For AgPtPb (Imma), the share of Pb replaced by Mg that gives a density of 12.4 g/cm³, within 0.2 g/cm³, is sought with LDA calculations in VASP. The search is limited to runs at 0, 25, 50, 75 and 100 %.

Starting at 75 % gives 11.7 g/cm³. One run cannot tell which way raises the value. A run at 25 % gives 13.8 g/cm³.

A linear estimate from the last two runs puts the target near 58 %. The closest setting, 50 %, yields 12.8 g/cm³. No available setting hits 12.4 g/cm³. The results for the neighbours 50 % and 75 % bracket it without either falling within tolerance. The best is 50 % at 12.8 g/cm³. Linear interpolation estimates about 59 %.